Which of 14 crystals that contain selenium has a maximum zone-centre phonon frequency without LO shift of 205.3 cm⁻¹, within 6.0 cm⁻¹, is determined by calculating the maximum zone-centre phonon frequency without LO shift of one candidate at a time with r2SCAN in the unnamed plane-wave code.

Known values of the mean atomic mass are available for all candidates and are given in the following table.

| candidate | mean atomic mass (u) |
|---|---|
| AlGaCdSe4 (I-4) | 75.0 |
| Zn2Cd2Te3Se (P3m1) | 102.2 |
| Na3NbSe4 (I-43m) | 59.7 |
| Zn4Te3Se (Pm) | 90.4 |
| Sc2Ag2TeSe3 (Fmm2) | 83.8 |
| Sc2Se3 (Pnma) | 65.4 |
| Ba2HfSe2S2 (I4/mmm) | 96.5 |
| Hg3TeSeS (Imm2) | 140.1 |
| La4Se3S (Pm-3m) | 103.1 |
| Cd4HgTe3Se2 (R3m) | 119.1 |
| Hg3Se2S (P3m1) | 132.0 |
| Mg2ZnSe2S (I-4m2) | 50.7 |
| Cd5TeSeS3 (R3m) | 86.5 |
| HgPbTeSe (P3m1) | 153.6 |

The selection relies on a trend seen in earlier results for crystals that contain selenium: a higher mean atomic mass mostly accompanies a lower maximum zone-centre phonon frequency without LO shift. The first candidate is Na3NbSe4, with a calculated maximum zone-centre phonon frequency without LO shift of 301.4 cm⁻¹. The result is too high. The next candidate therefore has a higher mean atomic mass: La4Se3S, at 103.1 u, which gives 210.8 cm⁻¹. With this result the target of 205.3 cm⁻¹ is met within the tolerance, and the search among the crystals ends here.